**Screening sheets that contain antimony by effective hole mass**

Out of 9 sheets that contain antimony, we want one whose effective hole mass comes to 0.280 mₑ, with a tolerance of 0.009 mₑ. The effective hole mass is computed with PBE in GPAW 26.7.0, one candidate after another. The geometries come from an earlier relaxation with PBEsol. Earlier calculations give the band gap for each of the candidates, as listed below.

```
candidate    band gap (eV)
Sb2Te2S               0.88
ScSbSe3               1.21
HgSbSe3               0.61
HgSbSeS2              1.06
Hg2Sb2Se5S            0.72
GaIn2Sb3S9            1.05
GaIn2Sb3Se9           0.74
HgSbSe2S              0.80
HgSbS3                1.28
```

Within sheets that contain antimony, earlier results link the two properties. Crystals with a larger band gap mostly have a larger effective hole mass, and we pick the next candidate with this in mind.

The search begins with Sb2Te2S. Its effective hole mass is 0.337 mₑ.

Since the result is too high, the next candidate should have a smaller band gap. We take GaIn2Sb3Se9 (0.74 eV) and get 0.389 mₑ.

The result for GaIn2Sb3Se9 breaks the rule of thumb, a reminder that the band gap is not the only factor. The search continues. We are above the target. The next crystal, HgSbSe3, has a smaller band gap (0.61 eV) and gives 0.275 mₑ.

This crystal meets the target of 0.280 mₑ within the tolerance, so we stop after three runs.